Calculations with r2SCAN in the unnamed plane-wave code are used to identify which of 9 crystals of space group I4/mmm that contain tungsten has a Drude plasma energy of 5.366 eV, within 0.090 eV. The candidates are treated one at a time. The volume per atom of each candidate is known from earlier calculations and is listed below.

```
candidate	volume per atom (Å³)
CuRuW2	14.23
Nb2W	17.21
Ta3W2	17.04
TaW2	16.49
W2Si3	13.67
W3Mo2	15.79
V2W	14.07
W2Mo	15.81
Pt2W	15.49
```

Within crystals of space group I4/mmm that contain tungsten, earlier results show a higher Drude plasma energy mostly accompanying a larger volume per atom, which guides the selection.

1. The first candidate is V2W, whose Drude plasma energy comes out as 7.037 eV.
2. As the value exceeds the target, the next candidate is chosen with a smaller volume per atom. This is W2Si3 (13.67 Å³), which yields 5.380 eV.

This crystal is therefore the one sought, and the search ends.